## Searching over the share of W replaced by Mo for a wanted ionisation energy of WS2 (single layer)

Which share of W replaced by Mo gives WS2 (single layer) an ionisation energy of 5.649 eV? A result within 0.010 eV counts as a hit. Runs are made with revPBE in PySCF 2.15.1. These calculations start from structures relaxed with PBE. The runs are limited to 0, 25, 50, 75 and 100 %.

We begin with 100 %. This gives 5.726 eV.

The first run was made at an extreme setting. Its result was too high. That leaves only the settings on one side. The next choice is 75 %, which gives 5.681 eV.

By a straight line through the last two points, the target lies at about 57 %. We run at 50 %, the nearest setting. This gives 5.625 eV.

No setting meets the tolerance. The neighbouring settings 50 % and 75 % bracket the target of 5.649 eV. The closest result comes from 50 % and is 5.625 eV. A straight line between the two results gives about 61 % for the target.